### Screening crystals that contain carbon for a given minimum direct gap

Which of 11 crystals that contain carbon has a minimum direct gap of 1.107 eV, within 0.100 eV? The minimum direct gap is calculated with optB88-vdW in CP2K, one candidate at a time. Structural relaxation was done first, with PBEsol, and the calculations here were run on the resulting structures.

The mean atomic mass of each candidate is already known and is listed below.

```
candidate,structure,mean atomic mass (u)
HfSi5C6,P3m1,32.58
Si3GeSnC3,C2,38.95
ZrSiC2,R3m,35.83
Li2CO3,C2/c,12.31
ZrSi5C6,P3m1,25.31
Si4GeC5,P3m1,24.50
GeSiC2,R3m,31.18
TiSi5C6,P3m1,21.70
SnC,wurtzite,65.36
SiC,R3m,20.05
Si7SnC8,R3m,25.71
```

The choice is guided by a trend seen earlier for crystals that contain carbon. Those with a higher mean atomic mass mostly show a smaller minimum direct gap. Candidate 1 is SiC. The calculation gives 3.171 eV. That is above the target, so the next candidate has a higher mean atomic mass: Si3GeSnC3, at 38.95 u. It gives 0.675 eV. A straight line through the last two results puts the target at a mean atomic mass of about 35.68 u. Of the crystals left, ZrSiC2 comes nearest, at 35.83 u, and gives 1.024 eV. The result is within the tolerance. This is the crystal we were searching for.